Which of 16 crystals of 5 elements has a band gap of 3.72 eV, within 0.20 eV? We answer this by calculating one candidate at a time with PBE0@PBE in GPAW 26.7.0. The calculations used structures that had first been relaxed with PBEsol.

The following table gives the known mean atomic mass of the candidates.

| candidate | structure | mean atomic mass (u) |
|---|---|---|
| Ca2MgP2H4O10 | P-1 | 17.4 |
| CsRbSn2Pb2O7 | P3 | 75.6 |
| KCaZrNbO6 | F-43m | 35.9 |
| BaNaHfBiO6 | F-43m | 64.4 |
| Cs2CdPbBr3Cl3 | R3m | 93.1 |
| ZrHfSiGeO8 | Pm | 41.5 |
| Mg2WMoH4O10 | P1 | 27.4 |
| MgZnCd2Te3Se | P1 | 97.0 |
| NaLiCdSiO4 | Pmm2 | 29.3 |
| ZrHfSiGeO8 | I-4 | 41.5 |
| AlGaIn4As4P2 | P1 | 76.5 |
| Mg3Zn6Cd3Se4S8 | Cm | 57.3 |
| Li4TaNb2BiO12 | R3 | 39.8 |
| ZnCdWMoO8 | P2 | 48.8 |
| SrCaTaGaO6 | I-4 | 47.4 |
| HfSiGeSnO8 | P2 | 43.8 |

To guide the choice, we rely on a trend seen in earlier results for crystals of 5 elements: where the mean atomic mass is higher, the band gap is mostly smaller. Run 1: SrCaTaGaO6, which gives 6.87 eV. Since we are above the target, we move to a higher mean atomic mass. Cs2CdPbBr3Cl3, at 93.1 u, gives 3.67 eV. The search is complete: this is the crystal we were after, found after two runs.